**The strain normal to the plane of GdVO4 (I4_1/amd) as the biaxial strain in the (001) plane is varied**

We want to know the biaxial strain in the (001) plane for which the strain normal to the plane of GdVO4 (I4_1/amd) comes to -1.172 % within 0.100 %. Calculations with SevenNet-0, carried out in SevenNet, will tell us. You are limited to the settings -2, -1, +1 and +2 %, and no runs can be made at values in between.

A first run at +1 % gives a value of -0.621 %.

Since the value is too high and a crystal that is stretched in a plane usually gets thinner across it, there is no need to test settings on the other side. The next run, at +2 %, produces -1.194 %. That is close enough to the target of -1.172 %, and the search stops after two runs.